This entry determines the strain along [100] under uniaxial stress at which the density of W2Si3Ge (Amm2) reaches 10.58 g/cm³, within 0.01 g/cm³, using MACE-MPA-0 calculations in MACE. Runs exist for -2, -1, 0, +1 and +2 % only.

The search begins at 0 %, with a result of 10.43 g/cm³.

The value so far is too low. Since stretching a crystal usually lowers its density, the next setting is −2 %, on the side this points to. It gives 10.57 g/cm³.

With that, the result lies within the tolerance, and the search stops after two runs.